Locating a target value of work function among films that contain oxygen

Which of 11 films that contain oxygen has a work function of 2.593 eV within 0.090 eV? To answer this, candidates were calculated one after another using r2SCAN as implemented in the unnamed plane-wave code.

Each candidate's mean nearest-neighbour distance is already known from earlier calculations, and the values are tabulated as follows.

| candidate | crystal structure | film | mean nearest-neighbour distance (Å) |
|---|---|---|---|
| Ba2LuCu3O6(101) | P4/mmm | 7.2 Å | 2.01 |
| SrCu2O3(100) | Cmmm | 5.9 Å | 2.00 |
| CsSeO4(001) | I4_1/amd | 3.6 Å | 1.94 |
| RuO2(001) | rutile | 20.1 Å | 1.91 |
| NbO(110) | Pm-3m | 10.9 Å | 2.07 |
| Ba6NO3F2(010) | C2/m | 11.7 Å | 2.61 |
| TiAlBi2O6(11-20) | R-3 | 8.3 Å | 1.94 |
| Ti4CO(110) | I4_1md | 4.9 Å | 2.03 |
| InMoO4(010) | Cmmm | 13.6 Å | 1.98 |
| Ti8Co2O5(10-11) | – | 11 Å, Co at the surface | 2.05 |
| SrZrO2(11-20) | R3m | 3.6 Å | 2.19 |

For films that contain oxygen, earlier calculations indicate that the work function is mostly smaller where the mean nearest-neighbour distance is larger. This relation informed the order in which candidates were examined. We began with SrCu2O3(100), obtaining a work function of 3.969 eV. The value lies above the target. The next candidate, SrZrO2(11-20), has a larger mean nearest-neighbour distance of 2.19 Å and yields 2.613 eV. This is the crystal sought, identified after two runs.